The search concerned 11 crystals of two elements. An electronic permittivity of 6.947, with a tolerance of 0.100, was to be found, and the candidates were calculated one at a time at the r2SCAN+D3(BJ) level with the unnamed plane-wave code.

From earlier calculations, the following values of band gap are available for the candidates.

\begin{tabular}{lrr}
\hline
candidate & structure & band gap (eV) \\
\hline
GeO2 & Pbcn & 2.9 \\
AlP & wurtzite & 2.3 \\
Mg3As2 & Pn-3m & 1.3 \\
MgF2 & rutile & 8.1 \\
Mg3P2 & Pn-3m & 1.4 \\
Ge3N4 & P6\_3/m & 2.7 \\
Y2O3 & P-3m1 & 4.7 \\
GeSe2 & I-42d & 1.8 \\
GeO2 & rutile & 2.6 \\
Cs2O & R-3m & 1.5 \\
ZnS & P6\_3mc & 2.8 \\
\hline
\end{tabular}

Earlier results for crystals of two elements show that those with a larger band gap mostly have a lower electronic permittivity. This is used to guide the choice of candidates.

The first candidate was Ge3N4, for which an electronic permittivity of 4.748 was obtained. The value falls short of the target. Accordingly, Mg3P2, whose band gap is smaller at 1.4 eV, was calculated next and yielded 6.906. This crystal is therefore the one that was sought, and the search is ended.